Adjusting biaxial strain in the (0001) plane to reach a target static permittivity for AlBO3 (R-3c)

The aim here is to find the biaxial strain in the (0001) plane for which AlBO3 (R-3c) has a static permittivity of 8.89, to within 0.08. Calculations were carried out with VASP at the PBEsol level. Runs are available at -3, -1.5, 0, +1.5 and +3 % and at no other settings.

The initial setting of 0 % results in 8.48. As the result lies below the target and one point alone does not show which way to proceed, we tried -1.5 % next, obtaining 8.13. A straight line through the last two runs reaches the target at about +1.8 %. The nearest available setting is +1.5 %, which gives 8.93. This meets the target within the tolerance, and the search is therefore complete.